Picking from crystals that contain aluminium the crystal closest to a target minimum direct gap

We look among 14 crystals that contain aluminium for one whose minimum direct gap is 2.3 eV, to within 0.1 eV. Each candidate is calculated separately with PBE in Quantum ESPRESSO 7.5. For every candidate, the mean nearest-neighbour distance is available from earlier calculations. They are listed below.

| candidate | structure | mean nearest-neighbour distance (Å) |
|---|---|---|
| AlGaAg2O4 | P-3m1 | 2.0183 |
| Y2ScAlO6 | P-6m2 | 2.0274 |
| Sc2AlGaO6 | Cm | 1.9119 |
| LuAlO3 | R-3c | 1.9491 |
| AlIn2BN4 | Cm | 1.8127 |
| AlB2N3 | Cm | 1.5428 |
| InAlN2 | P4/mmm | 2.2253 |
| AlGaIn2S6 | P-6m2 | 2.4608 |
| LaScAl2O6 | R32 | 1.9746 |
| KAlO2 | Fd-3m | 2.1482 |
| AlIn5N6 | R3 | 2.0594 |
| Sr2TaAlO6 | Fm-3m | 2.1079 |
| NbAlPb2O6 | Pmm2 | 2.0404 |
| Al4Ga2As4PN | C222 | 2.2603 |

Earlier results on crystals that contain aluminium link the two properties. Where the mean nearest-neighbour distance is larger, the minimum direct gap is mostly smaller, and this guides which candidate to try.

The first crystal calculated is AlGaIn2S6. Result: 0.2 eV. The result is below the target, so we move to a smaller mean nearest-neighbour distance. InAlN2 has 2.2253 Å and gives 2.1 eV. A straight line through the last two results puts the target at a mean nearest-neighbour distance of about 2.2005 Å. Of the candidates left, KAlO2 comes nearest, at 2.1482 Å, and gives 2.9 eV. So this is where the search stops. Going by the results so far and the rule we used to pick candidates, the crystal we want should have a mean nearest-neighbour distance between 2.1482 Å and 2.2253 Å. None of the untried candidates falls in that range. The closest we got was InAlN2's, at 2.1 eV.